**Search over biaxial strain in the (11-20) plane for a given in-plane stress of LiNbO3 (R3c)**

Aim: find the biaxial strain in the (11-20) plane at which the in-plane stress of LiNbO3 (R3c) reaches 1.4 GPa, within 0.2 GPa. Calculations with PET-OMat-S in UPET answer this. The available settings are -1, -0.5, +0.5 and +1 %. No other setting can be run.

At +0.5 %, the first run gives 1.0 GPa.
The value is too low. We know that more stretching needs more tensile stress. So we move to +1 %. The result is 2.0 GPa.
The search ends without a match. The target 1.4 GPa lies between the results for +0.5 % and +1 %. These are neighbouring settings. Both results miss the tolerance. Setting +0.5 % comes closest, at 1.0 GPa. Linear interpolation gives about +0.70 %.